At what biaxial strain in the (010) plane does PdPtSi2 (Pmn2_1) reach a density of 10.19 g/cm³, within 0.01 g/cm³? I worked it out with PET-OMAD-S calculations in UPET. My runs are limited to -1, 0, +1 and +2 %, with nothing in between.

At 0 % the first calculation gives 10.10 g/cm³.

So far the value is too low. We know that stretching a crystal usually lowers its density, so the next setting I tried was -1 %. It gave 10.18 g/cm³.

This one is on target: -1 % gives 10.18 g/cm³. In total I needed two runs.